We search among 12 crystals of space group P3m1 for one with a mean nearest-neighbour distance of 2.126 Å within 0.030 Å, computing one candidate at a time with MACE-MPA-0 in MACE. The following table gives the known mean atomic mass of each candidate:

```
candidate    mean atomic mass (u)
TiPd6Si3Ge3                    76
AlIn2P2N                       55
VFe2N3                         34
CoAg5Pd3Sn3                   106
MgCdS2                         50
La2Y2Sc2O9                     46
Al2Ga2PN3                      33
Zn5PbSe3S3                     72
CoNiPt                        104
AgPd                          107
Mg4TeSeS2                      46
ZnBe3Se2S2                     39
```

Earlier results for crystals of space group P3m1 show that those with a higher mean atomic mass mostly have a larger mean nearest-neighbour distance. This guides the choice of the next candidate. Candidate one is La2Y2Sc2O9, which yields 2.253 Å. To lower the result, we pick VFe2N3, whose mean atomic mass is lower at 34 u. The calculation gives 1.843 Å. A linear estimate from the last two results places the target near a mean atomic mass of 42 u. We take ZnBe3Se2S2, the closest remaining candidate at 39 u, and obtain 2.183 Å. We end the search after three runs with no crystal found. Applied to the values obtained, the rule that guides the search requires a mean atomic mass between 34 u and 39 u. All untried candidates lie outside this window. The closest value is ZnBe3Se2S2's, 2.183 Å.